For Ga3B2SbAs3N3 (P31m), we want a density of 5.91 g/cm³ (within 0.01 g/cm³) and ask which pressure gives it. Calculations with r2SCAN in VASP were used to find out. Our choice was restricted to the settings we could actually run, which were 0, 1.5, 3 and 4.5 GPa.

We started at 1.5 GPa and got 5.83 g/cm³.

So far the value is too low. We know that pressure raises the density, so the next step was 3 GPa, which gave 5.91 g/cm³. This meets the target of 5.91 g/cm³ within the tolerance, which ends the search.